The pressure at which the lattice parameter a of Au2Bi (cubic Laves) comes to 8.0368 Å, within 0.0020 Å, is sought. Calculations were performed with PBE in Quantum ESPRESSO. No settings other than 0, 0.5, 1 and 1.5 GPa were considered in the calculations.

The first run, at 0 GPa, gives 8.0756 Å. The next run used 0.5 GPa, which gave 8.0628 Å. This setting was chosen on the side indicated by physics, since pressure usually shortens the lattice parameters and the preceding value was too high. The last two runs, joined by a straight line, place the target at about 1.52 GPa. At 1.5 GPa, the nearest setting available, 8.0381 Å is obtained. The deviation from the target is within the tolerance. The search was therefore closed.